This section shows how the biaxial strain in the (100) plane needed for a volume per atom of 10.88 Å³ in HfTiCN (P4/mmm) can be found by calculation. We accept a deviation of 0.02 Å³ and use SevenNet-l3i5 in SevenNet 0.13.0. It should be kept in mind that runs are possible at -2.4, -1.6, -0.8 and 0 % and at no other settings.

The first run, at 0 %, gives 11.24 Å³. The value so far is too high. We know that stretching a crystal usually gives it more volume, so the next setting to try is -1.6 %. It gives 11.00 Å³.

A straight line through the last two results reaches the target at about -2.40 %. The nearest available setting is -2.4 %, which gives 10.89 Å³. This lies within the tolerance, and we stop the search at this point.